Number of layers required for a target minimum direct gap in GeS (Pnma)

The question considered is which number of layers brings the minimum direct gap of GeS (Pnma) to 2.78 eV, with a tolerance of 0.03 eV. It is answered by GLLB-SC calculations in GPAW. Before the present calculations, each structure was relaxed with rVV10. Calculations are available only at the following settings: 1, 2, 3 and 4 layers.

The run at 1 layer, the first of the series, gives 3.16 eV. The search began at the end of the range of settings. That result exceeded the target, which leaves settings in only one direction. Accordingly, 2 layers followed, with a result of 2.80 eV. With this result the target of 2.78 eV is met within the tolerance, and the search ends.